In this exercise, the Young's modulus of 13 crystals of space group P4/nmm is calculated one at a time with PET-MAD-S 1.6 in UPET until one comes within 10.00 GPa of 89.28 GPa. Earlier calculations give the mean nearest-neighbour distance of each candidate, listed in the table below.

| candidate | mean nearest-neighbour distance (Å) |
|---|---|
| WMoSi4 | 2.5796 |
| MgCuP | 2.4842 |
| NaMgBi | 3.0538 |
| NaMgAs | 2.7695 |
| BaScGeF | 2.7128 |
| TaRuN | 2.1223 |
| ZrHfN2 | 2.2619 |
| NaAgSe | 2.8569 |
| NaMgP | 2.6926 |
| ThCu2Si2 | 2.5353 |
| LaTeF | 2.8537 |
| LiBe2Ge2 | 2.3864 |
| NaMgSb | 2.9808 |

For crystals of space group P4/nmm, the mean nearest-neighbour distance and the Young's modulus mostly move in opposite directions in earlier results, with a larger mean nearest-neighbour distance going with a lower Young's modulus. The choice below follows this. First, ThCu2Si2 is calculated, giving 113.71 GPa. With the value above the target, NaMgP is chosen for its larger mean nearest-neighbour distance of 2.6926 Å. It yields 86.29 GPa. This crystal matches the target of 89.28 GPa within the tolerance, so it is the one we were looking for.